## Searching films with (001) faces for a given ionisation energy

Which of 11 films with (001) faces has an ionisation energy of 6.509 eV? A deviation of up to 0.100 eV is accepted. The ionisation energy is computed with WC in GPAW 26.7.0, for one crystal after another. Structure relaxation was done in a separate step with r2SCAN.

For each candidate, the band gap is already known from earlier calculations. The table shows these values.

```
candidate    crystal structure    film  band gap (eV)
BeO(001)              P4_2/mnm  13.4 Å            5.6
MgGeO3(001)               Pnma   5.0 Å            2.3
ZrTiO4(001)               P2_1  15.3 Å            2.5
PbS(001)             rock salt   6.0 Å            1.7
GeO2(001)             P4_12_12  18.0 Å            2.2
Li4HN(001)              I4_1/a   9.8 Å            1.0
CsReO4(001)           I4_1/amd  14.7 Å            4.2
PbSe(001)            rock salt   9.2 Å            0.8
YAsO4(001)              I4_1/a  11.1 Å            3.9
TiO2(001)                 Pnma   9.0 Å            2.4
InAs(001)                 Pa-3  11.1 Å            0.4
```

Earlier results for films with (001) faces show that those with a larger band gap mostly have a higher ionisation energy. This guides the choice of candidates. Li4HN(001) is calculated first. It gives 2.389 eV. The value is too low. CsReO4(001) is calculated next, because its band gap of 4.2 eV is larger. The result is 7.369 eV. Fitting a straight line to the last two results gives a band gap of about 3.6 eV. Of the candidates left, YAsO4(001) is closest, with 3.9 eV. It yields 7.348 eV. The target is lower than this result. The next choice is TiO2(001), whose band gap is smaller, at 2.4 eV. It gives 6.571 eV. This crystal meets the tolerance. The search among candidates is complete.